Adjusting the pressure to reach a set mean nearest-neighbour distance in MgSn3O4 (P4mm)

We sought the pressure at which the mean nearest-neighbour distance of MgSn3O4 (P4mm) reaches 2.130 Å to within 0.001 Å, using PBE+D3(BJ) calculations in VASP. Runs are available at 0, 2, 4, 6 and 8 GPa and at no other settings.

We began at 0 GPa, which yielded 2.146 Å. The current result was too high, and given that pressure usually brings the atoms closer together, the appropriate next setting was 4 GPa. This run returned 2.130 Å. With this value inside the tolerance, the search was concluded.